### Searching among crystals that contain potassium for a given Young's modulus

This search runs through 9 crystals that contain potassium to find a Young's modulus of 35 GPa, allowing 1 GPa. Calculations with PBE in VASP 6.6.1 are done for one crystal at a time.

The table lists the mean nearest-neighbour distance of each candidate, taken from earlier calculations.

```
candidate,structure,mean nearest-neighbour distance (Å)
K5PS4Cl2,Amm2,2.68
K3NaH4,Pmmm,2.68
KNaGeF6,F-43m,2.01
K2NaAlAs2,Ibam,2.89
K3Sb,P6_3/mmc,3.57
KSrBr3,P4/mbm,3.13
Cs3KCl4,Pm-3m,3.47
CsKICl,R3m,3.45
KNaZn2F6,Fm-3m,2.22
```

In earlier results for crystals that contain potassium, the mean nearest-neighbour distance and the Young's modulus mostly move in opposite directions: a larger mean nearest-neighbour distance comes with a lower Young's modulus. The search uses this. The calculation for CsKICl, the first candidate, yields 14 GPa. The value lies below the target. Next comes K2NaAlAs2, which has a smaller mean nearest-neighbour distance, namely 2.89 Å, and gives 35 GPa. This is the crystal sought. The search ends after two runs.